Using HSE06@PBE in GPAW 26.7.0, we calculate the band gap of 11 crystals of space group P1 one at a time until one comes to 1.625 eV, within 0.100 eV. All structures used here had first been relaxed with PBEsol. For every candidate we already know the mean atomic mass, given in the following table.

```
candidate      mean atomic mass (u)
Mg3ZnSi4N8                       23
MgZnSi2S6                        34
Si2SnS5O                         39
La3Y3TaNbO14                     54
Li4C2S5O                         19
Ba3SrSn4O8                       69
Mg2Zn4CdSnO8                     42
La3Y3TaNbSe14                    94
SiGe2SnO8                        35
La3Y3TaNbS14                     64
Mg4Si3GeN8                       23
```

Earlier results for crystals of space group P1 show that those with a higher mean atomic mass mostly have a smaller band gap, and we use this to guide the choice. For the first candidate, La3Y3TaNbO14, the calculation gives 5.125 eV. The value is too high. La3Y3TaNbSe14 has a higher mean atomic mass, namely 94 u, so it comes next, giving 1.609 eV. With this result inside the tolerance, the search has found its crystal after two runs.